Problem: at which strain along [1-100] under uniaxial stress does the band gap of B2PN (P3m1) reach 0.912 eV, within 0.020 eV? We answer this with calculations using GFN1-xTB in tblite. The calculations are limited to the settings 0, +0.8, +1.6 and +2.4 %.

The first run is at 0 %. It gives 1.178 eV.

The first setting lies at the end of the range. Its value is too high. So the search continues on the one side that is left, with +1.6 %. This gives 0.908 eV.

That is close enough to 0.912 eV. No further run is needed.